# Minimum direct gap among crystals that contain germanium

Calculations with r2SCAN+rVV10 in the unnamed plane-wave code are made, one candidate after another, to find which of 12 crystals that contain germanium reaches a minimum direct gap of 2.39 eV within 0.10 eV. The table below gives, for each candidate, the formation energy obtained in earlier calculations.

```
candidate           formation energy (eV/atom)
GePS3 (Pc)                             -0.3631
SiGeO4 (P6_3mc)                        -2.3127
Si5GeC6 (P3m1)                         -0.2392
Ca2ZrGeO6 (Amm2)                       -2.9765
GeBi3SbTe7 (P3m1)                      -0.1959
ZrTiGe2O6 (I4mm)                       -2.3922
SiGeSn2O8 (Cmmm)                       -2.0982
GeSn2Se2S (P3m1)                       -0.3613
Ga2GeSb2Se7 (P3m1)                     -0.3488
Cu2GeTeS2 (Imm2)                       -0.3354
AlGeTe3 (P-31m)                        -0.2952
Ge7SnS8 (Cm)                           -0.3638
```

Earlier results for crystals that contain germanium show that those with a higher formation energy mostly have a smaller minimum direct gap. This guides the choice of candidates.

Starting with Ge7SnS8, one obtains a minimum direct gap of 1.29 eV.

Since the value is too low, SiGeSn2O8 is calculated next, its formation energy (-2.0982 eV/atom) being lower. The result is 2.37 eV.

Its value lies within the tolerance, and this crystal is accordingly the one that was sought. The search required two runs.